Target: a density of 15.18 g/cm³, within 0.40 g/cm³. Candidates: 13 crystals of space group F-43m. Each is calculated in turn with MACE-MPA-0 in MACE.

The table lists the mean atomic mass of all candidates, known beforehand.

\begin{tabular}{lr}
\hline
candidate & mean atomic mass (u) \\
\hline
CuSO4 & 27 \\
ZrSiO4 & 31 \\
YTaZnRe & 130 \\
Li5PO & 12 \\
SmScIr4 & 161 \\
GaCoNiCu & 63 \\
AlNiCu2 & 53 \\
CsKSnCl6 & 56 \\
Mn2CoGe & 60 \\
TaAlCo4 & 74 \\
Ag2PtSn & 132 \\
BaZrNbPbO6 & 62 \\
MgTi4CdO8 & 33 \\
\hline
\end{tabular}

For crystals of space group F-43m, mean atomic mass and density mostly rise together: a higher mean atomic mass, a higher density. This guides which candidate comes next.

The search starts with CsKSnCl6. The result is 2.88 g/cm³.

The result is below the target. SmScIr4 has a higher mean atomic mass (161 u) and is tried next. It gives 14.96 g/cm³.

This is the crystal searched for. The search ends.